To find which of 15 crystals that contain tin had a bulk modulus of 27.6 GPa (tolerance 3.0 GPa), I calculated the bulk modulus candidate by candidate using UPET with PET-MAD-S 1.6.

Values of volume per atom for all candidates were available from earlier calculations, as follows:

| candidate | volume per atom (Å³) |
|---|---|
| GeSnPb2C2 (Imm2) | 21.7 |
| Si4Ge3Sn2Pb (Pm) | 25.8 |
| LiAg5Sn2 (Pm) | 18.5 |
| CuAg2Sn (Pmn2_1) | 17.3 |
| Si2Ge3Sn (Cc) | 23.6 |
| AuPtSn8 (C222) | 24.8 |
| CsSnAs (P6_3mc) | 36.1 |
| ZrSn2N4 (Pm) | 16.5 |
| SiSnC3 (R3m) | 11.8 |
| ZnCu2SnSe2S2 (C2) | 21.5 |
| SnPbTeS (C2/m) | 29.6 |
| Si3Ge4Sn3 (Cm) | 25.5 |
| CuAgSn8 (C222) | 24.9 |
| ZnCdSn6Te8 (I4/mmm) | 30.9 |
| NaSnSb (P6_3mc) | 31.3 |

I relied on a trend seen in earlier results for crystals that contain tin: a larger volume per atom mostly came with a lower bulk modulus.

The search began with SiSnC3, for which I got 186.8 GPa. The result was above the target, so the next candidate needed a larger volume per atom. I chose CsSnAs (36.1 Å³), which gave 22.9 GPa. The result was below the target, so the next candidate needed a smaller volume per atom. I chose NaSnSb (31.3 Å³), which gave 27.4 GPa. The result was within the tolerance, so the search among the crystals ended here after three runs.